The target is a volume per atom of 15.34 Å³ for TiSi2O6 (C2), with an accepted deviation of 0.02 Å³. The required biaxial strain in the (100) plane is found from a series of MACE-MPA-0 calculations in MACE. Runs are possible at the following settings only: -1, -0.5, 0, +0.5 and +1 %.

A first calculation at 0 % yields 15.22 Å³. So far the result is too low. It is known that stretching a crystal usually gives it more volume. The search is therefore moved to +0.5 %, and 15.35 Å³ is obtained. This result is accepted as within the tolerance, and the search is concluded. The setting at which exactly 15.34 Å³ would be reached is estimated at about +0.462 % by interpolating between the runs.